**Finding the right biaxial strain in the (100) plane for a chosen mean nearest-neighbour distance in Si4SnC5 (I-4m2)**

At which biaxial strain in the (100) plane does the mean nearest-neighbour distance of Si4SnC5 (I-4m2) reach 1.939 Å, within 0.002 Å? Calculations with PET-MAD-S 1.6 in UPET can answer this. Runs were possible at a fixed set of settings only. These were -1.5, -0.75, 0, +0.75 and +1.5 %.

At 0 %, the calculation gives 1.927 Å. The search tries +1.5 % next and gets 1.938 Å. The reason for this choice is simple. The value was too low, and stretching a crystal usually moves its atoms apart. The target is reached, and the search ends after two runs.